At which pressure does the lattice parameter a of Si (P6_3/mmc) reach 3.7982 Å? We allow a tolerance of 0.0050 Å and find the answer with PBEsol calculations in ABINIT. We cannot choose any setting we like here. The only ones we can run are 0, 2, 4 and 8 GPa.

We begin at 0 GPa. This first run gives 3.8234 Å. At this point the result is too high. Here a basic fact helps us: pressure usually shortens the lattice parameters. Following it, we choose 2 GPa for the next run and obtain 3.7968 Å. We have reached 3.7982 Å within the tolerance, and the search ends here. An interpolation between the runs places exactly 3.7982 Å at roughly 1.89 GPa.